Goal: among 11 sheets that contain selenium, find one with an in-plane Young's modulus of 80.2 N/m within 1.0 N/m. The in-plane Young's modulus is computed with PET-MAD-S 1.6 in UPET for one candidate after another. The table below lists the mean nearest-neighbour distance of each candidate from earlier calculations.

```
candidate    mean nearest-neighbour distance (Å)
TiSeS                                     2.4623
Sc2Te2Se                                  2.8370
Sn2Pb2SeS3                                2.6348
Ga2SeS                                    2.4023
Hf3SeS5                                   2.5555
Ga2In2Te3Se                               2.6647
ReTeSe                                    2.5658
WSeS                                      2.4545
In2SeS                                    2.5906
Ga6Te2Se3S                                2.4535
Al2SeS                                    2.3854
```

Earlier results for sheets that contain selenium show that those with a larger mean nearest-neighbour distance mostly have a lower in-plane Young's modulus. This relation guides the choice among the candidates.

The first calculation, for In2SeS, gives an in-plane Young's modulus of 53.6 N/m. Below the target, so next comes TiSeS, whose mean nearest-neighbour distance is smaller at 2.4623 Å. It gives 64.2 N/m. Since the result is below the target, I picked a crystal with a smaller mean nearest-neighbour distance: Ga2SeS, at 2.4023 Å. It gives 78.6 N/m. A straight line through the last two points gives a target mean nearest-neighbour distance of roughly 2.3956 Å. Among those left, Al2SeS is closest at 2.3854 Å, and its result is 80.3 N/m. The result meets the target value 80.2 N/m, so this is the crystal I was looking for.